Screening films with (100) faces by ionisation energy

We search 14 films with (100) faces for an ionisation energy of 4.89 eV, within 0.20 eV, calculating one candidate at a time with r2SCAN+D3(BJ) in VASP 6.6.1. Before these calculations, we relax the crystal structures with PBE.

Previous calculations supply the band gap for all candidates, which the table shows.

\begin{tabular}{lrrr}
\hline
candidate & crystal structure & film & band gap (eV) \\
\hline
Al2GaAs2N(100) & Imm2 & 7.6 Å & 1.7 \\
CdSO4(100) & Pmn2\_1 & 13.2 Å & 3.4 \\
In3SbP2(100) & I-4m2 & 6.6 Å & 0.4 \\
In2AsP(100) & Pmn2\_1 & 8.6 Å & 1.3 \\
In2SeS2(100) & C2 & 9.9 Å & 1.3 \\
SiO2(100) & rutile & 12.7 Å & 5.3 \\
MgH2(100) & rutile & 6.8 Å & 3.8 \\
BaCdSbF(100) & P4/nmm & 4.6 Å & 1.0 \\
AgInTe2(100) & P-42\_1m & 11.0 Å & 0.6 \\
CuSbS2(100) & Pnma & 9.2 Å & 0.4 \\
CdHg4Se5(100) & I-4m2 & 6.6 Å & 0.9 \\
ZnCd2S3(100) & I-4m2 & 8.1 Å & 2.2 \\
SnSiO4(100) & I-4 & 8.0 Å & 3.6 \\
Al3AsP2(100) & I-4m2 & 7.9 Å & 1.6 \\
\hline
\end{tabular}

Earlier results on films with (100) faces point to a trend: where the band gap is larger, the ionisation energy is mostly higher. This trend guides the choice. For AgInTe2(100), our first candidate, the ionisation energy is 5.32 eV. The value is too high. Next comes In3SbP2(100), whose band gap of 0.4 eV is smaller, and it gives 4.89 eV. This is the crystal we are looking for, so the search stops here.